**The in-plane stress of AlGa5P6 (Pm) as a function of biaxial strain in the (001) plane: work so far**

At which biaxial strain in the (001) plane does AlGa5P6 (Pm) reach an in-plane stress of 5.445 GPa, within 0.600 GPa? We settle this with PBEsol calculations done in VASP 6.6.1. Only the settings -3, -1.5, +1.5 and +3 % are available for runs.

The search begins at -3 %, with a result of -6.469 GPa. Our current value was too low. Physics helps here: more stretching needs more tensile stress. That fixes the side of the next setting, -1.5 %, and the run there gave -3.084 GPa.

Since the last step did not go far enough, the next setting is +1.5 %, further in the same direction, with a result of 2.776 GPa. A straight line through the last two runs reaches the target at about +2.9 %. The nearest setting available is +3 %, and it gives 5.233 GPa. That meets the target of 5.445 GPa within the tolerance, which ends the search after four runs.